# A worked example: setting the density of VNiPt (Pmmm) through the biaxial strain in the (001) plane

Here the aim is to adjust the biaxial strain in the (001) plane until the density of VNiPt (Pmmm) comes within 0.050 g/cm³ of 13.027 g/cm³. Each run is a calculation with PBEsol in the unnamed plane-wave code. Only the settings -3, -1.5, 0, +1.5 and +3 % are available for the calculations.

At 0 %, the calculated value is 13.312 g/cm³. The current value is too high. From physics we expect the following: stretching a crystal usually lowers its density. Following this, we continue with +3 % and obtain 12.799 g/cm³. If we draw a straight line through the last two runs, it meets the target at roughly +1.7 %. We therefore take the nearest available setting, +1.5 %, and obtain 13.057 g/cm³. Since this value is close enough to the target of 13.027 g/cm³, the search is complete. It took three runs.